# A crystal with the wanted surface energy among films with (110) faces

Among 12 films with (110) faces, I looked for one with a surface energy of 0.47 J/m², within 0.08 J/m², calculating one at a time with PBEsol in VASP 6.6.1.

For each candidate, the mean nearest-neighbour distance is known from previous calculations:

| candidate | crystal structure | film | mean nearest-neighbour distance (Å) |
|---|---|---|---|
| LaSe(110) | rock salt | 10.6 Å | 2.953 |
| ZnCoRuGe(110) | F-43m | 6.2 Å | 2.466 |
| InNi(110) | CsCl type | 11.0 Å | 2.640 |
| FeNi2Pt(110) | Imma | 6.3 Å | 2.495 |
| InFeCo2(110) | Heusler | 4.2 Å | 2.401 |
| Ta3Mo3N4(110) | P4mm | 4.3 Å | 2.083 |
| GaSb(110) | zinc blende | 10.8 Å | 2.635 |
| Pb2TeS(110) | P4/mmm | 6.3 Å | 2.835 |
| BN(110) | zinc blende | 7.6 Å | 1.510 |
| InSb(110) | zinc blende | 18.4 Å | 2.816 |
| LiAgTe(110) | half-Heusler | 11.5 Å | 2.759 |
| PtReTe2S2(110) | Imm2 | 15.3 Å | 2.430 |

To choose, I relied on what earlier results show for films with (110) faces: where the mean nearest-neighbour distance is larger, the surface energy is mostly lower.

1. Ta3Mo3N4(110) came first and gave 2.19 J/m².
2. With the result too high, InSb(110) came next because of its larger mean nearest-neighbour distance (2.816 Å). It gave 0.44 J/m².

This one fits, and the search ended after two runs.